I searched for the biaxial strain in the (010) plane at which the volume per atom of GaInS3 (Cm) is 20.62 Å³, give or take 0.03 Å³, using LDA in VASP. For the setting itself, the options are limited to -0.75, 0, +0.75 and +1.5 %.

I started at 0 %, which gave 20.39 Å³.

With the current value too low, and given that stretching a crystal usually gives it more volume, the sensible next step was +1.5 %. It produced 20.83 Å³.

Drawing a straight line through the last two results puts the target near +0.78 %, so I went to the closest setting, +0.75 %, and got 20.61 Å³.

That was close enough, so the search ended after three runs.